Which biaxial strain in the (0001) plane gives WSe2 (P6_3/mmc) an in-plane stress of -6.278 GPa? The tolerance is 0.600 GPa. Runs with PET-OMAD-S+D3(BJ) in UPET 0.3.1 settle this. Each run must use one of the settings -2.4, -1.2, +1.2 and +2.4 %.

The search starts at -1.2 %. The value there is -3.237 GPa.

The result up to now is too high. The relevant fact is that more stretching needs more tensile stress. This points toward -2.4 %. At -2.4 % the value is -6.598 GPa. The result matches the target of -6.278 GPa within the tolerance. The search stops after two runs.